We look among 15 crystals of space group P3m1 that contain sulfur for one whose minimum direct gap equals 1.551 eV to within 0.100 eV. Each candidate in turn receives an r2SCAN calculation in VASP 6.6.1.

The following table lists the mean atomic mass of each candidate, which is known beforehand.

| candidate | mean atomic mass (u) |
|---|---|
| BaTiS3 | 56.28 |
| Cd4TeS3 | 84.18 |
| LiYSO | 35.98 |
| Zn3Cd3TeS5 | 68.44 |
| Cd6Te2Se3S | 99.89 |
| MgPbS2 | 73.91 |
| ZnPbSeS | 95.90 |
| BaHfS3 | 82.40 |
| BePb2SeS2 | 94.42 |
| SrHfS3 | 72.46 |
| CaHfS3 | 62.95 |
| LiScS2 | 29.00 |
| MgPb2Se2S | 104.78 |
| Be2Hg2SeS3 | 74.29 |
| Mg6TeSe3S2 | 47.87 |

The choice of the next candidate follows a trend seen in earlier results for crystals of space group P3m1 that contain sulfur: a higher mean atomic mass mostly comes with a smaller minimum direct gap.

1. We begin with BaHfS3, which gives 1.905 eV.
2. The value lies above the target. We therefore choose BePb2SeS2, with a higher mean atomic mass of 94.42 u, and obtain 1.498 eV.

With this crystal the search reaches its goal. It takes two runs in all.